The question for RbBr (rock salt) is this: at which pressure does its maximum zone-centre phonon frequency without LO shift come to 103 cm⁻¹, within 2 cm⁻¹? Calculations with PET-OMAD-S in UPET will tell us. The calculations, however, can be carried out only at 0, 1.5, 3 and 4.5 GPa, so any answer has to come from among these settings.

Our first run is made at 0 GPa and returns 84 cm⁻¹. A value that is too low at an end of the range tells us which way to go, since settings exist on one side only. The next step is 1.5 GPa, and this run gives 104 cm⁻¹. This meets the target of 103 cm⁻¹ within the tolerance, which brings the search to an end.